Finding the strain along [1-100] under uniaxial stress at which MoN (NiAs type) reaches a target maximum zone-centre phonon frequency without LO shift

We sought the strain along [1-100] under uniaxial stress at which the maximum zone-centre phonon frequency without LO shift of MoN (NiAs type) reaches 641.30 cm⁻¹, within 1.00 cm⁻¹, using PET-OMAD-S calculations in UPET. Only the settings -4.5, -3, -1.5 and 0 % are accessible in the present set of runs.

A first calculation at 0 % results in 631.93 cm⁻¹. −3 % was tried next, because the first run, made at the end of the range of settings, gave a value that was too low and left candidates on one side only. It gave 645.90 cm⁻¹. A straight line through the last two runs reaches the target at about −2.0 %. The nearest available setting, −1.5 %, gives 641.47 cm⁻¹. Since this result is within the tolerance, no further runs were needed. In total, the search took three runs.